Calculations with PET-MAD-S 1.6, run in UPET 0.3.1, are used to find the strain along [001] under uniaxial stress that gives ZrZn2 (cubic Laves) a volume per atom of 16.22 Å³ within 0.01 Å³. Runs may be made at -3, -2, -1 and 0 %. No other settings are possible.

At -3 %, the first calculation yields 16.14 Å³. The value obtained is too low. Physically, stretching a crystal usually gives it more volume. The search accordingly proceeds to -1 %, with a result of 16.32 Å³. From a straight line through the last two points, about -2.1 % is expected to meet the target. The nearest setting is -2 %, and it gives 16.23 Å³. The result lies within the tolerance of the target value, so the search is complete after three runs.